Which of 9 crystals of space group P3m1 has a lattice parameter a of 3.9878 Å, within 0.0400 Å? We calculate the lattice parameter a with PBE+D4 in CP2K, one candidate at a time.

The mean atomic mass of the candidates is already available and is listed here.

| candidate | mean atomic mass (u) |
|---|---|
| Al2PN | 24.7 |
| GaInSb2 | 107.0 |
| GaIn2P3 | 65.4 |
| Zn3HgSe2S2 | 77.3 |
| SrZnAlSi2 | 47.2 |
| GaIn2Sb3 | 110.8 |
| Al4TeSe2S | 53.2 |
| GaBSbN | 54.1 |
| GaIn2As3 | 87.4 |

Earlier results show that, for crystals of space group P3m1, the lattice parameter a is mostly larger where the mean atomic mass is higher. This is the rule we use to pick candidates.

Our first calculation is for GaBSbN, with a result of 3.4653 Å.

That is too low, so next we take a crystal with a higher mean atomic mass: GaIn2As3, whose mean atomic mass is 87.4 u. It gives 4.2256 Å.

From a straight line through the previous two results, the target should sit at a mean atomic mass near 77.0 u. The best match left is Zn3HgSe2S2, whose mean atomic mass is 77.3 u, and it gives 3.9968 Å.

With that, this crystal meets the target of 3.9878 Å, and no further candidates need checking.